### Search over biaxial strain in the (010) plane for the target density of ZrHfTi2Si4 (Pm)

The goal is the biaxial strain in the (010) plane that brings the density of ZrHfTi2Si4 (Pm) to 6.216 g/cm³, with a tolerance of 0.010 g/cm³. The runs use PBEsol in GPAW. The available runs cover 0, +0.75, +1.5 and +2.25 % and no other settings.

The first run, at 0 %, gives 6.240 g/cm³.

Because stretching a crystal usually lowers its density, a result that is too high points to +0.75 % as the next setting. That run gives 6.183 g/cm³. The search ends without a match. 0 % and +0.75 % are adjacent settings whose results enclose the target of 6.216 g/cm³, but neither lies within the tolerance. The best result comes from 0 %, which gives 6.240 g/cm³. Interpolating linearly, the target corresponds to about +0.32 %.